We want to find the biaxial strain in the (0001) plane at which SiC (P3m1) has a strain normal to the plane of 0.9 %, within 0.2 %. The runs are done with Vashishta, using LAMMPS. The calculations are limited to a fixed set of settings, namely -2.4, -1.2, +1.2 and +2.4 %, and no values in between are available.

The first run, at +2.4 %, gives -1.6 %. The value so far is too low. Since a crystal that is stretched in a plane usually gets thinner across it, the next setting should lie on the side this indicates, and so we take -1.2 %, which gives 0.8 %. That meets the tolerance, and we can stop after two runs.